Worked exercise: finding the biaxial strain in the (0001) plane that gives Ti3AlC2 (P6_3/mmc) a chosen mean nearest-neighbour distance

Problem: at which biaxial strain in the (0001) plane does the mean nearest-neighbour distance of Ti3AlC2 (P6_3/mmc) reach 2.204 Å, within 0.001 Å? We answer this with calculations using r2SCAN in VASP 6.6.1. The calculations are limited to the settings -3, -2, -1 and 0 %.

A first calculation at 0 % yields 2.232 Å. We have a value that is too high. It is known that stretching a crystal usually moves its atoms apart. That points the search toward -2 %. With -2 % we obtain 2.213 Å. The linear estimate is -2.9 %. Of the available settings, -3 % is nearest. It yields 2.204 Å. The tolerance is met. The search took three runs.